## Biaxial strain in the (001) plane required for a target mean nearest-neighbour distance in MgCd2SnO4 (Pmm2)

This record addresses the following question: at which biaxial strain in the (001) plane does the mean nearest-neighbour distance of MgCd2SnO4 (Pmm2) reach 2.0480 Å, within 0.0010 Å? The answer is determined by calculations with PET-MAD-S 1.6 in UPET 0.3.1. Calculations are available only at the following settings: -1.6, -0.8, 0, +0.8 and +1.6 %.

At 0 %, the initial calculation yields 2.0580 Å.

As stretching a crystal usually moves its atoms apart, and the value obtained so far was too high, the search continued with -0.8 %. The result was 2.0526 Å.

A linear estimate from the last two results places the target near -1.48 %. The closest setting, -1.6 %, gives 2.0474 Å.

As the result falls within the tolerance, the search is complete.